We seek the share of Mo replaced by Ta at which WMo (Ama2) has a mean nearest-neighbour distance of 2.609 Å (tolerance 0.003 Å). The mean nearest-neighbour distance is calculated with PBEsol, using GPAW. Restrict the search to 0, 25, 50, 75 and 100 %, since these are the only settings at which runs can be carried out.

Run 1 at 100 %: 2.638 Å. The first run, at the outermost setting, gave a value that is too high. With that, the search can only move in one direction. Next comes 50 %, with a result of 2.609 Å. This is within the tolerance of the target, so the search ends here.